Which of 10 crystals that contain zirconium has a density of states near the Fermi level of 0.287 states/eV per atom, within 0.030 states/eV per atom? To find out, the density of states near the Fermi level is calculated with PBE in VASP 6.6.1 for one candidate at a time.

For every candidate the volume per atom is already known from earlier calculations. The table below collects these values.

| candidate | structure | volume per atom (Å³) |
|---|---|---|
| ZrTaNb2N4 | P4mm | 11.113 |
| ZrGa | WC type | 20.053 |
| Zr6Ga2Ag | P-62m | 21.052 |
| ZrNbMn | Imma | 17.290 |
| Zr2Hf2C3N | R3m | 12.609 |
| ZrInFeAu | P4mm | 18.367 |
| ZrHf2WC4 | C2/m | 11.998 |
| LiZrS2 | R3m | 18.240 |
| ZrZn3 | Cu3Au type | 16.895 |
| ZrNbPb2O6 | Fm-3m | 14.146 |

Within crystals that contain zirconium, earlier results show the density of states near the Fermi level mostly rising as the volume per atom does, so that a larger volume per atom points to a higher density of states near the Fermi level. This guides the selection.

1. We begin with ZrZn3, which gives 0.678 states/eV per atom.
2. Since the value exceeds the target, the search moves to ZrHf2WC4, whose volume per atom of 11.998 Å³ is smaller. Its result is 0.303 states/eV per atom.

Since this falls within the tolerance, the search is complete and this crystal is the answer.